### Searching crystals that contain tin for a chosen band gap

The goal is a band gap of 1.542 eV, with a tolerance of 0.090 eV, among 13 crystals that contain tin. We work through them one by one with PBEsol calculations in CP2K. One thing to keep in mind: the structures were relaxed beforehand with a different method, PBE. The mean atomic mass of every candidate is known in advance, so here it is.

```
candidate	mean atomic mass (u)
MgSn2O3 (P2_1/m)	51.6
Zn3Pt3Sn2 (Pmm2)	127.3
ZnSnN2 (R3m)	53.0
HfSnO4 (I4_1md)	60.2
HfSnO4 (Cmmm)	60.2
GeSnSe2 (R-3m)	87.3
Hf2Sn3O10 (Cmmm)	58.2
SnO2 (I4_1/amd)	50.2
Sr2TiSnO6 (Pmm2)	43.8
Sr2ZrSnO6 (P4/mmm)	48.1
Pd5SiSn (R3m)	97.0
Ti2Sn3O10 (Cmmm)	40.8
Cs2CdSnI6 (P4/m)	125.8
```

For crystals that contain tin, the mean atomic mass and the band gap have mostly moved in opposite directions in earlier results: a higher mean atomic mass, a smaller band gap. That tells us where to look next.

The first candidate is SnO2, which gives 1.033 eV. Too low. We go to a lower mean atomic mass and take Ti2Sn3O10, whose mean atomic mass is 40.8 u. That gives 1.483 eV. This result falls within the tolerance, which makes this crystal the one being looked for.